Target: a mean nearest-neighbour distance of 2.3603 Å for GaAlP2 (Pmc2_1), within 0.0005 Å. Variable: strain along [001] under uniaxial stress. Method: PBEsol in the unnamed code. The settings at which a run can be performed are -1.2, 0, +1.2 and +2.4 %, and no intermediate values are available.

A first calculation at 0 % gives 2.3575 Å. So far the result is too low. It is known that stretching a crystal usually moves its atoms apart. The next setting is therefore +1.2 %, and it yields 2.3605 Å. The result matches 2.3603 Å within the tolerance. The search ends here.